**A crystal among crystals that contain zirconium with the target minimum direct gap**

I went looking among 9 crystals that contain zirconium for one with a minimum direct gap of 3.68 eV (tolerance 0.20 eV), running VASP 6.6.1 with HSE06 on one candidate after another.

Earlier calculations give the mean nearest-neighbour distance for each candidate, as follows:

\begin{tabular}{lrr}
\hline
candidate & structure & mean nearest-neighbour distance (Å) \\
\hline
ZrSiO4 & F-43m & 1.67 \\
ZrTi2GeO8 & Cmmm & 1.93 \\
Ba2ZrTiO6 & Fm-3m & 2.17 \\
ZrHf2TiO8 & C2/m & 2.01 \\
ZrSiS4 & I4\_1/amd & 2.20 \\
Zr2HfSiC4 & P3m1 & 2.07 \\
ZrO2 & P4\_2/nmc & 2.07 \\
ZrIrAs & half-Heusler & 2.64 \\
SrZrN2 & R-3m & 2.36 \\
\hline
\end{tabular}

Among crystals that contain zirconium, a larger mean nearest-neighbour distance has mostly gone with a smaller minimum direct gap in earlier results. I let that steer which candidate to try.

The first crystal I calculated was Zr2HfSiC4, which gave 1.68 eV. Too low. Next I took ZrSiO4, whose mean nearest-neighbour distance is smaller (1.67 Å), and got 6.41 eV. Following a straight line through the last two results, the target lies at a mean nearest-neighbour distance of about 1.90 Å. The nearest crystal left is ZrTi2GeO8 (1.93 Å), and its result was 3.58 eV. So this is the crystal I was looking for, and I stopped after three runs.